Among 15 crystals of three elements, we look for a longitudinal speed of sound of 4.53 km/s, give or take 0.10 km/s. The candidates are calculated one after another using GFN1-xTB in tblite.

Here are the candidates together with their known mean atomic mass.

\begin{tabular}{lrr}
\hline
candidate & structure & mean atomic mass (u) \\
\hline
Ga3SbN4 & Pm & 48 \\
Si4SnC5 & Cm & 29 \\
Al5As2P3 & I-4m2 & 38 \\
Al5BAs6 & Pmm2 & 50 \\
Al5As3P2 & R3m & 42 \\
Si2PbN4 & Imma & 46 \\
Ga4As3P & P-43m & 67 \\
Al8AsP7 & R3 & 32 \\
Al4AsP3 & I-42m & 34 \\
In7AsP6 & Cm & 76 \\
Al3As2P & Cm & 44 \\
Si4Ge5Sn & Imm2 & 59 \\
Si9Ge2Sn & Fmm2 & 43 \\
Si3Ge5Sn4 & Cm & 77 \\
Si4PbC5 & I-4 & 38 \\
\hline
\end{tabular}

In earlier results for crystals of three elements, mean atomic mass and longitudinal speed of sound mostly move in opposite directions: a higher mean atomic mass tends to mean a lower longitudinal speed of sound.

The first candidate is Si4SnC5, with a longitudinal speed of sound of 9.26 km/s. With the result above the target, the next choice is Si3Ge5Sn4, which has a higher mean atomic mass of 77 u. Its result is 4.57 km/s. That meets the target of 4.53 km/s, and this crystal is the one we were after.